Target: a bulk modulus of 50 GPa, within 9 GPa, among 12 crystals of space group P4/mmm. Each candidate is calculated separately with PBEsol in Quantum ESPRESSO. Here is the mean nearest-neighbour distance for each candidate, taken from earlier calculations.

| candidate | mean nearest-neighbour distance (Å) |
|---|---|
| KNaI2 | 3.3668 |
| Sc2AlGaN4 | 2.1340 |
| BaSrH4 | 2.5766 |
| NaAu2N | 2.1658 |
| RbKBr2 | 3.3493 |
| GaAlN2 | 2.0707 |
| TaW2Mo | 2.7476 |
| Rb2TaNbO6 | 2.1744 |
| YScS2 | 2.6603 |
| CaCuSe2 | 2.5666 |
| Ag2BrCl | 2.7748 |
| CsKF2 | 2.8384 |

Earlier results for crystals of space group P4/mmm show that those with a larger mean nearest-neighbour distance mostly have a lower bulk modulus. That guides which candidate to try.

1. First candidate: BaSrH4. Its bulk modulus comes out at 34 GPa.
2. Too low. Going to a smaller mean nearest-neighbour distance, I picked CaCuSe2 (2.5666 Å), which gives 58 GPa.

This crystal fits the target of 50 GPa. The search ends here.